# Searching crystals that contain vanadium for a target shear modulus

Among 14 crystals that contain vanadium, we seek one whose shear modulus is 153.2 GPa within 6.0 GPa, calculating candidates one by one with PET-OMAD-S in UPET 0.3.1. Earlier calculations provide the formation energy of all candidates, as summarized below.

| candidate | formation energy (eV/atom) |
|---|---|
| HfVWC3 (P3m1) | -0.47 |
| V3Mo (Fm-3m) | -0.08 |
| TiVSi2Ge2 (F222) | -0.48 |
| VWGe2 (Pmm2) | -0.02 |
| V3MoN4 (P-6m2) | -1.23 |
| Hf3VC2N2 (P3m1) | -0.80 |
| ZrVSi2 (Pmc2_1) | -0.65 |
| ZrVSi2 (Pmmm) | -0.41 |
| Ta10NbV (C2/m) | 0.02 |
| HfV3N4 (Pm-3m) | -1.30 |
| Ti2VC3 (P-3m1) | -0.82 |
| VN (rock salt) | -1.20 |
| HfV3C4 (Pm-3m) | -0.52 |
| Hf2VCN2 (P3m1) | -1.42 |

Earlier results for crystals that contain vanadium show that those with a higher formation energy mostly have a lower shear modulus, and this guides the choice of candidates.

First, Hf3VC2N2 is calculated, giving a shear modulus of 104.8 GPa. A value that is too low calls for a lower formation energy, so VN, whose formation energy is -1.20 eV/atom, is calculated next, giving 153.4 GPa. This is the crystal that matches 153.2 GPa, found after two runs.